Adjustment of strain along [111] under uniaxial stress to reach a chosen mean nearest-neighbour distance for BP (zinc blende)

At which strain along [111] under uniaxial stress the mean nearest-neighbour distance of BP (zinc blende) reaches 1.9285 Å, within 0.0020 Å, is determined below by a series of PBEsol calculations in Quantum ESPRESSO. The available runs are restricted to the settings -3, -2, -1 and 0 %.

At 0 %, the first run yields 1.9563 Å. The last value was too high. Because stretching a crystal usually moves its atoms apart, the search continued at -2 %, where the value is 1.9289 Å. The result agrees with the target of 1.9285 Å within the tolerance, so no further run is needed.